Using UPET at the PET-OMat-S level, we search for the share of Ta replaced by Nb at which the shear modulus of TaC (rock salt) equals 179 GPa within 1 GPa. In the present work, only the settings 0, 25, 50, 75 and 100 % were accessible to calculation.

An initial calculation at 75 % yields 159 GPa. The value lies below the target. To establish the direction of change, a second run at 25 % is made, giving 174 GPa. From a linear estimate through the last two points, the target is expected near 8 %. We therefore run at 0 %, the closest available setting, and obtain 179 GPa. With this result inside the tolerance, the search is complete after three runs in total.

The table below lists each of the runs discussed, in the order of execution.

```
share replaced (%)  shear modulus (GPa)
75                                  159
25                                  174
0                                   179
```